Using PBE in VASP, we will calculate the refractive index of 11 crystals that contain silicon one by one until we find one at 1.70, allowing a deviation of 0.03.

Since the band gap of each candidate was calculated earlier, we can list it right away:

| candidate | structure | band gap (eV) |
|---|---|---|
| GeSiO3 | Amm2 | 2.8 |
| ZnSiO3 | R32 | 3.0 |
| TiSi2O6 | C2 | 4.1 |
| SiGe3C4 | P-43m | 1.8 |
| Mg4ZrSiO8 | C2/m | 3.1 |
| Si5GeC6 | P31m | 2.4 |
| TiSiN2O | Cm | 2.0 |
| LuNbSi2O8 | I-4m2 | 2.7 |
| ZrSiO4 | Cmmm | 1.4 |
| SiGeO4 | P-42_1m | 2.6 |
| Hf2SiSnO8 | P2 | 3.6 |

What do earlier results for crystals that contain silicon tell us? Mostly, a larger band gap goes together with a lower refractive index, and we will let this guide the choice. We begin with LuNbSi2O8. Its calculated refractive index is 2.13. The value lies above the target. A crystal with a larger band gap is therefore next: Hf2SiSnO8, whose band gap is 3.6 eV. It gives 2.12. That is too high, so next is a crystal with a larger band gap: TiSi2O6, at 4.1 eV. It gives 1.68. This is the crystal we were looking for, so the search is finished.